Required pressure for a target volume per atom in Y2ScAsN4 (Pmm2)

This memo tracks a search on Y2ScAsN4 (Pmm2). The pressure is varied until the volume per atom is 12.94 Å³ within 0.10 Å³. All runs use PBE in VASP. The run grid is fixed at 0, 2, 4 and 8 GPa. Points between these settings cannot be run.

Run 1 at 0 GPa gives 15.61 Å³.

The last result was too high. The next step follows because pressure lowers the volume per atom. It is 2 GPa, which gives 15.37 Å³.

The change helped but fell short. A run further out, at 4 GPa, gives 15.16 Å³.

Still short of the target. We continue in the same direction to 8 GPa and get 12.95 Å³.

This is within the tolerance. The search ends after four runs.

For reference, each run is listed below in sequence.

| pressure (GPa) | volume per atom (Å³) |
|---|---|
| 0 | 15.61 |
| 2 | 15.37 |
| 4 | 15.16 |
| 8 | 12.95 |